We search for the biaxial strain in the (0001) plane that brings the in-plane stress of SiGe (P-6m2) to 2.776 GPa within 0.300 GPa, using PBE in CP2K 2026.2. Runs are available at -1.6, -0.8, +0.8 and +1.6 % and at no other setting.

Our first run uses +0.8 % and returns 1.479 GPa. The value so far is too low. Since more stretching needs more tensile stress, the search moves to +1.6 %, which gives 2.854 GPa. This falls inside the tolerance, and no further run is needed.